The aim is to identify, among 11 crystals of space group I4/mmm that contain lead, one whose formation energy equals -0.2907 eV/atom within 0.0600 eV/atom. Each candidate is calculated separately in VASP using PBE. Previous calculations give the following values of the volume per atom for the candidates.

```
candidate	volume per atom (Å³)
Sn3PbTe2Se2	31.12
ZnPb2Te3	32.18
LaMnPb2	27.77
ZnPb2S3	24.88
Nb2PbAs2O9	12.89
Ba4Zr2SnPbO12	15.34
Mg2Sn2PbS5	23.07
ZnPb2Se3	27.39
Ho8Lu4Co3Pb2	26.18
Ho12Mn2Pb3	27.59
ZnPb2Cl6	24.92
```

Previous results for crystals of space group I4/mmm that contain lead suggest that the formation energy is mostly higher when the volume per atom is larger, and the candidates are chosen accordingly.

The initial calculation, for Sn3PbTe2Se2, returns -0.3515 eV/atom.

Too low. The search turns to ZnPb2Te3, whose volume per atom of 32.18 Å³ is larger, and finds -0.2693 eV/atom.

This lies within the tolerance around the target of -0.2907 eV/atom, so this crystal is the one sought. The search required two runs.